Target effective electron mass of Mo2Se3S (single layer) and the corresponding biaxial strain in its plane

This memo sets out a search for the biaxial strain in its plane giving Mo2Se3S (single layer) an effective electron mass of 0.609 mₑ within 0.007 mₑ, using r2SCAN calculations in GPAW. Runs are limited to -1.5, -0.75, 0, +0.75 and +1.5 %, and no intermediate settings are available.

We began at +1.5 %, which gives 0.458 mₑ. The first result, taken at the end of the range, falls short of the target. That leaves settings on one side only, and 0 % is tried next, giving 0.496 mₑ. Moving the right way, but not far enough: the search continued to -1.5 %, giving 0.606 mₑ. That lies within tolerance, and no further runs are needed.